This section finds the biaxial strain in the (100) plane that gives Ba2TaAlO6 (P4/mmm) a minimum direct gap of 1.32 eV, within 0.01 eV. All runs used vdW-DF-C09 as implemented in SIESTA. The crystal structures had been relaxed beforehand with PBEsol. Only -2, -1, 0, +1 and +2 % are available as settings for the runs.

A first calculation at 0 % yields 1.24 eV. This is too low. To find the direction, we made a second run at −2 %, which gives 1.09 eV. The linear estimate is +1.1 %. The nearest setting we can use is +1 %. It gives 1.28 eV. A straight line through the last two runs reaches the target at about +1.6 %. The nearest available setting is +2 %, which gives 1.32 eV. This meets the target within the tolerance. The search required four runs.